The aim here is to find the strain along [100] under uniaxial stress at which Ba2ZrHfO6 (P4/mmm) has a band gap of 3.108 eV, to within 0.010 eV, using PBE in VASP 6.6.1. The calculations are limited to a fixed set of settings, namely 0, +1.5, +3 and +4.5 %.

The first run, at +1.5 %, gives 3.201 eV. The value is above the target. One run alone cannot tell us the direction, so we try +3 % next and obtain 3.105 eV. Since this lies within the tolerance, no further runs are needed.